Among 9 films that contain aluminium, the search looks for a band gap of 1.17 eV, within 0.05 eV. Each candidate is calculated in turn with LDA in VASP.

Known mean nearest-neighbour distance of the candidates, from earlier calculations, is listed below.

<table>
<tr><th>candidate</th><th>crystal structure</th><th>film</th><th>mean nearest-neighbour distance (Å)</th></tr>
<tr><td>NbAlN2(11-20)</td><td>R-3m</td><td>5.7 Å</td><td>1.968</td></tr>
<tr><td>InAlN2(11-20)</td><td>P3m1</td><td>6.6 Å</td><td>1.890</td></tr>
<tr><td>Al2W(100)</td><td>Cmmm</td><td>7.3 Å</td><td>2.631</td></tr>
<tr><td>Al3AsP2(100)</td><td>Imm2</td><td>7.8 Å</td><td>2.341</td></tr>
<tr><td>MgAl2(11-20)</td><td>P-3m1</td><td>5.9 Å</td><td>2.823</td></tr>
<tr><td>AlGaPN(11-20)</td><td>P3m1</td><td>3.5 Å</td><td>1.964</td></tr>
<tr><td>AlAs(110)</td><td>zinc blende</td><td>12.2 Å</td><td>2.428</td></tr>
<tr><td>Al2Ga2InAs5(11-20)</td><td>R3m</td><td>6.1 Å</td><td>2.445</td></tr>
<tr><td>Ti2Al3Ge(001)</td><td>–</td><td>12 Å, Ge at the surface</td><td>2.697</td></tr>
</table>

The choice is guided by earlier results for films that contain aluminium: where the mean nearest-neighbour distance is larger, the band gap is mostly smaller.

Calculated first, Al2W(100) has a band gap of 0.00 eV.

Below the target. A smaller mean nearest-neighbour distance is tried with NbAlN2(11-20) (1.968 Å), which gives 0.00 eV.

The result falls short, so the search moves to a smaller mean nearest-neighbour distance: InAlN2(11-20) (1.890 Å) yields 1.17 eV.

The match to 1.17 eV identifies this crystal as the one sought. Three runs were made in all.